Among 12 crystals with the half-Heusler structure, we look for one whose maximum zone-centre phonon frequency without LO shift comes to 302.8 cm⁻¹ within 6.0 cm⁻¹, calculating the maximum zone-centre phonon frequency without LO shift with PBEsol in VASP for one candidate after another.

The table below gives the mean nearest-neighbour distance of every candidate, taken from earlier calculations.

```
candidate  mean nearest-neighbour distance (Å)
YPdBi                                     2.87
VNiSi                                     2.35
ZnAgP                                     2.56
BaSrSi                                    3.34
NbCoSn                                    2.55
TaGaPt                                    2.59
YNiBi                                     2.77
ScZnSb                                    2.77
YPtBi                                     2.88
ZrRhAs                                    2.61
NbNiSi                                    2.44
YCdPb                                     3.01
```

Earlier results for crystals with the half-Heusler structure show that those with a larger mean nearest-neighbour distance mostly have a lower maximum zone-centre phonon frequency without LO shift. This guides the choice among the candidates. Taking ZnAgP as the first candidate, we obtain a maximum zone-centre phonon frequency without LO shift of 159.1 cm⁻¹. Being too low, this points towards a smaller mean nearest-neighbour distance. The candidate VNiSi, with a mean nearest-neighbour distance of 2.35 Å, gives 337.4 cm⁻¹. A straight line through the last two results puts the target at a mean nearest-neighbour distance of about 2.39 Å. Of the candidates left, NbNiSi comes nearest, with 2.44 Å, and it gives 304.8 cm⁻¹. This is the crystal that was sought, and the search ends here.